# Searching crystals of space group Pm that contain nitrogen for a given transverse speed of sound

Our goal is to find, among 15 crystals of space group Pm that contain nitrogen, a crystal with a transverse speed of sound of 4.2 km/s, to within 0.1 km/s. The transverse speed of sound is calculated with MACE-MPA-0 in MACE, one candidate at a time.

Each candidate's volume per atom is already known from earlier calculations, and the table collects them:

\begin{tabular}{lr}
\hline
candidate & volume per atom (Å³) \\
\hline
YSc4InN6 & 12.276 \\
HfTiMo2N2 & 12.726 \\
Y3Sc4InN8 & 12.941 \\
Ti2Ta2CN & 13.156 \\
Sc2AlGa3N6 & 10.203 \\
Hf3Nb2Cr3N8 & 10.356 \\
GeSn2N4 & 15.608 \\
Hf3Ge3N8 & 14.351 \\
AlGa3P2N2 & 15.502 \\
Hf2GeN4 & 14.956 \\
SiGe3Sn2N8 & 13.679 \\
HfTiMoN3 & 10.659 \\
Al6As4PN & 20.414 \\
In6As4PN & 26.345 \\
Ga6As4PN & 20.966 \\
\hline
\end{tabular}

For crystals of space group Pm that contain nitrogen, earlier results suggest that a larger volume per atom mostly goes with a lower transverse speed of sound. That tells us which candidate to try.

Starting with GeSn2N4, the transverse speed of sound is 2.5 km/s. As the result falls short of the target, Sc2AlGa3N6, with a smaller volume per atom of 10.203 Å³, is calculated next and gives 4.2 km/s. This result is close enough to 4.2 km/s, which makes it the crystal we were after.